## Biaxial strain in its plane required for a target electron affinity in BN (single layer)

This memo describes a search for the biaxial strain in its plane at which BN (single layer) has an electron affinity of 1.408 eV, within 0.010 eV. Each run is a calculation with PBE in ABINIT. Only the settings -1, 0, +1 and +2 % can be used for the calculations.

A first run at -1 % gives 1.168 eV. The starting setting sat at the edge of what is available, and the value it produced is too low. That leaves only settings on one side. Running 0 % next gives 1.180 eV. The last step went the right way but not far enough, so the next run is at +1 %, further on. It gives 1.291 eV. A straight line through the last two runs reaches the target at about +2.1 %. The nearest available setting is +2 %, which gives 1.404 eV. That result is close enough to 1.408 eV, and the search stops.

All of the runs described above appear in the table below, listed in order of execution.

| strain (%) | electron affinity (eV) |
|---|---|
| -1 | 1.168 |
| 0 | 1.180 |
| 1 | 1.291 |
| 2 | 1.404 |